The question is this. At what share of As replaced by Sb does the lattice parameter b of Ga2In3As2P3 (Cm) reach 4.1915 Å, within 0.0040 Å? We answer it with PBE calculations in CP2K. We can only run the calculations at 0, 25, 50 and 100 %.

A first calculation at 0 % gives 4.1816 Å.

Starting at an extreme setting gave a value that was too low. Only one direction is now open. The next run uses 25 % and returns 4.2000 Å. The target of 4.1915 Å lies between the results for 0 % and 25 %. These are neighbouring settings. Neither result is within the tolerance. The closest is 25 %, at 4.2000 Å. A straight line between the two reaches the target at about 13 %.